The biaxial strain in the (111) plane at which AgCl (rock salt) reaches a given volume per atom

For AgCl (rock salt), which biaxial strain in the (111) plane gives a volume per atom of 22.153 Å³, within 0.020 Å³? Each run is a MACE-MPA-0 calculation in MACE 0.3.16. Only the following settings are available: -3, -2, -1 and 0 %.

First run: 0 %, giving 22.266 Å³. Because stretching a crystal usually gives it more volume and the current value is too high, the next setting to try is -2 %. This yields 22.035 Å³. From the last two runs, a straight line puts the target at about -1.0 %. At -1 % the value is 22.156 Å³. The tolerance is met. The search stops here.

The table lists all runs described above, in the order they were made.

```
strain (%)  volume per atom (Å³)
0                         22.266
-2                        22.035
-1                        22.156
```